In this part we want to find which of 12 crystals of space group R3m that contain sulfur has a maximum zone-centre phonon frequency without LO shift of 272 cm⁻¹, within 4 cm⁻¹. The maximum zone-centre phonon frequency without LO shift is calculated for one candidate at a time with SevenNet-0+D3(BJ) in SevenNet. Earlier calculations give us the mean nearest-neighbour distance of each candidate, listed in the following table.

```
candidate	mean nearest-neighbour distance (Å)
In4TeSeS2	2.64
In2SeS	2.59
MoTeS	2.51
Ga2SeS	2.40
Mg2Zn3Cd2S7	2.38
Ga4TeSeS2	2.44
Zn5Te2Se2S	2.47
Mg2Zn5Te6S	2.60
Bi3SbS6	2.76
GaInS2	2.44
Al2SeS	2.37
Zn5Pb2Te6S	2.66
```

For crystals of space group R3m that contain sulfur, a larger mean nearest-neighbour distance usually goes along with a lower maximum zone-centre phonon frequency without LO shift, based on earlier results. This helped us choose the next candidate.

1. First we calculated Ga2SeS: 306 cm⁻¹.
2. This is higher than we want, so we went to Zn5Te2Se2S, whose mean nearest-neighbour distance of 2.47 Å is larger. We get 276 cm⁻¹.

So this is the crystal we were looking for.